Calculations with PW91 in GPAW are used to find, among 9 crystals that contain gallium, one with a mean nearest-neighbour distance of 2.044 Å within 0.020 Å. Each calculation treats a single candidate.

The following table lists the candidates together with the mean atomic mass of each, already known.

| candidate | mean atomic mass (u) |
|---|---|
| GaCuS2 (I-42d) | 49 |
| Y2AlGaO6 (R-3) | 37 |
| YGaO3 (R-3c) | 41 |
| GaAlN2 (R3m) | 31 |
| AlGaInP3 (P3m1) | 51 |
| MgGa2O4 (spinel) | 33 |
| GaInN2 (P3m1) | 53 |
| ScGaAsP (P3m1) | 55 |
| GaSi (I-4m2) | 49 |

Within crystals that contain gallium, those with a higher mean atomic mass have in earlier results mostly shown a larger mean nearest-neighbour distance. The next candidate is chosen with this in mind.

The first calculation, for Y2AlGaO6, yields a mean nearest-neighbour distance of 1.983 Å. Being below the target, the result points to a crystal with a higher mean atomic mass. For GaCuS2, with 49 u, the calculation gives 2.321 Å. By a linear estimate, the target corresponds to a mean atomic mass of about 39 u. The candidate nearest to this, YGaO3 at 41 u, yields 2.043 Å. The crystal sought has thereby been found, after three runs in total.